## Determination of the share of Zr replaced by Nb at which ZrN (rock salt) attains a target density of states near the Fermi level

The share of Zr replaced by Nb at which the density of states near the Fermi level of ZrN (rock salt) reaches 0.335 states/eV per atom, within 0.010 states/eV per atom, was sought by calculations at the PBEsol level with VASP. Structural relaxation had been performed with PBE before the calculations reported here. For this search, computations are limited to the settings 0, 25, 50, 75 and 100 %.

A first calculation was made at 75 %, yielding 0.480 states/eV per atom. With the value above the target and only one run available, a second point was required. At 50 %, 0.432 states/eV per atom was obtained. The direction of the last step was correct, but a larger change was required. At 25 %, 0.406 states/eV per atom was obtained. The last step went in the right direction but not far enough. The next run was therefore made further on, at 0 %, and gave 0.337 states/eV per atom. This lies within the tolerance, and the search is ended.